Searching crystals of four elements for a wanted formation energy

Question: which of 16 crystals of four elements reaches a formation energy of −1.7360 eV/atom, to within 0.1000 eV/atom? Candidates are run one after another with r2SCAN in the unnamed plane-wave code.

The mean nearest-neighbour distance of every candidate is already known from earlier calculations:

| candidate | structure | mean nearest-neighbour distance (Å) |
|---|---|---|
| InAgHg2Te4 | I-42m | 2.809 |
| AlGaInP3 | P3m1 | 2.392 |
| ScGa2InS6 | Imm2 | 2.402 |
| YNbCd2O6 | Fm-3m | 2.173 |
| SrSc2NbO6 | R32 | 2.007 |
| AlIn5As2P4 | P3m1 | 2.436 |
| K2IrMoO6 | P4/mmm | 2.089 |
| ZrTiPb2O6 | Amm2 | 2.032 |
| Ba2TiRuO6 | Fm-3m | 2.157 |
| Nb4Si2CN | P-3m1 | 2.315 |
| HfVMoC2 | R3m | 2.127 |
| Zn2GaCuS4 | I-42m | 2.302 |
| GaIn3Cd2O8 | R-3m | 2.097 |
| RbKCuBr4 | I-4m2 | 2.694 |
| TiAlCoCu | P4mm | 2.500 |
| TiTaNb2N4 | P3m1 | 2.178 |

Earlier results for crystals of four elements show that those with a larger mean nearest-neighbour distance mostly have a higher formation energy. This helps decide which candidate to try next.

The first candidate is SrSc2NbO6, with a formation energy of −3.1438 eV/atom. The result is below the target, so the next candidate should have a larger mean nearest-neighbour distance. Nb4Si2CN, with 2.315 Å, comes out at −0.7032 eV/atom. A straight line through the last two results puts the target at a mean nearest-neighbour distance of about 2.185 Å. Of the crystals left, TiTaNb2N4 comes nearest (2.178 Å) and gives −1.4371 eV/atom. From the last two results, a straight line suggests a mean nearest-neighbour distance of roughly 2.122 Å. We try HfVMoC2 (2.127 Å), the nearest remaining, and get −0.5512 eV/atom. HfVMoC2 didn't behave as the rule of thumb suggests, and the result drifted from the target. Other factors besides the mean nearest-neighbour distance matter here, and we keep going. Since that is too high, we pick ZrTiPb2O6, whose mean nearest-neighbour distance is smaller at 2.032 Å. Its result is −2.6158 eV/atom. Going by a linear estimate through the last two results, the target needs a mean nearest-neighbour distance of about 2.072 Å. Next is K2IrMoO6, closest at 2.089 Å, which gives −1.7029 eV/atom. That matches the target of −1.7360 eV/atom, so the search ends here.